I searched 12 crystals that contain zinc for an effective hole mass of 2.888 mₑ, allowing 0.090 mₑ. The calculations were made with r2SCAN in GPAW 26.7.0, one candidate after another. For each candidate, the band gap has been calculated previously and is given in the following table.

| candidate | structure | band gap (eV) |
|---|---|---|
| Zn3CdSeS3 | Amm2 | 1.592 |
| ZnCu2GeSe4 | I-4 | 0.306 |
| HfZnO3 | R3c | 4.269 |
| Zn3Pb3Te5S | P3m1 | 0.930 |
| Zn2CdS3 | P3m1 | 1.921 |
| MgZn7Se2S6 | P3m1 | 2.163 |
| Zn2HgTe3 | P3m1 | 0.720 |
| ZnS | P6_3mc | 2.752 |
| ZnGeO3 | R3c | 2.353 |
| ZnGeAs2 | I-42d | 0.624 |
| MgZn3O4 | P3m1 | 1.678 |
| MgZn2O3 | P6_3mc | 1.886 |

The search was guided by a trend seen in earlier results for crystals that contain zinc, namely that a larger band gap mostly comes with a larger effective hole mass.

Starting with Zn2HgTe3, I obtained an effective hole mass of 0.166 mₑ. That is too low, so I took a crystal with a larger band gap next: ZnS, with a band gap of 2.752 eV. It gave 0.439 mₑ. This value is too low. A larger band gap was called for, so I chose HfZnO3, at 4.269 eV, which gave 2.857 mₑ. The search can stop here, as this crystal matches the target value, 2.888 mₑ.